Using r2SCAN in the unnamed plane-wave code, we will search for the biaxial strain in the (001) plane at which the density of V3MoO8 (C2/m) comes to 5.109 g/cm³, allowing a deviation of 0.006 g/cm³. Keep in mind that runs can only be done at the following settings: -1.5, -0.75, 0, +0.75 and +1.5 %.

The first calculation, at -0.75 %, gives 5.143 g/cm³. So far the value is too high. Since stretching a crystal usually lowers its density, the next setting should lie on the side this points to, so we try +0.75 %. It gives 5.081 g/cm³. Using a straight line through the two latest results, the estimate is about +0.07 %. The closest setting we can use is 0 %, and it yields 5.112 g/cm³. Here the result matches the target of 5.109 g/cm³ within the tolerance, and the search ends.